## The maximum zone-centre phonon frequency without LO shift of AgBr (rock salt) as a function of the pressure

The aim here is to find the pressure at which AgBr (rock salt) has a maximum zone-centre phonon frequency without LO shift of 125.68 cm⁻¹, to within 2.00 cm⁻¹, using PET-OMAD-S in UPET 0.3.1. We can run calculations at 2, 4, 6 and 8 GPa, and at no other settings.

We start at 8 GPa, which gives 130.28 cm⁻¹. Next came 6 GPa, which gave 120.84 cm⁻¹. It was chosen because the first run, made at the outermost setting, had produced a value that was too high, leaving only the settings on one side. The search ends without a setting that meets the tolerance. The target of 125.68 cm⁻¹ lies between the results for 6 GPa and 8 GPa, two neighbouring settings, but neither is close enough. The nearer of the two is 8 GPa, with 130.28 cm⁻¹, and a straight line between the two results reaches the target at about 7.0 GPa.